## The hunt through crystals of space group P3m1 for a given mean nearest-neighbour distance

To find which of 12 crystals of space group P3m1 reaches a mean nearest-neighbour distance of 1.9774 Å, to within 0.0300 Å, the candidates go through MACE-MPA-0 calculations in MACE 0.3.16 one at a time. What is known in advance is the mean atomic mass of each candidate, given in the following table.

\begin{tabular}{lr}
\hline
candidate & mean atomic mass (u) \\
\hline
AlInBAs3 & 62.9 \\
MgCd2AsP & 71.0 \\
Al3CoAu & 67.4 \\
Si5SnPbC5 & 43.9 \\
Zn2CdHgS4 & 71.5 \\
Ga2In2AsN3 & 60.8 \\
AlGaCO & 31.2 \\
Cu3Au3Sn5Sb & 124.7 \\
TiNb2WC4 & 58.2 \\
InCoNi & 77.5 \\
In2Ni2Au & 108.8 \\
Cd2TeSe & 107.8 \\
\hline
\end{tabular}

The search is guided by earlier results for crystals of space group P3m1, in which a higher mean atomic mass usually came with a larger mean nearest-neighbour distance.

For AlInBAs3, the first candidate, the result is 2.3368 Å. That is too high, so the next candidate should have a lower mean atomic mass: AlGaCO, at 31.2 u. It gives 1.9274 Å. The last two results, taken along a straight line, suggest a mean atomic mass of about 35.1 u. Among the remaining candidates, Si5SnPbC5 with 43.9 u lies closest. Its result is 1.9982 Å. That matches the target of 1.9774 Å within the tolerance, so the search ends with this crystal.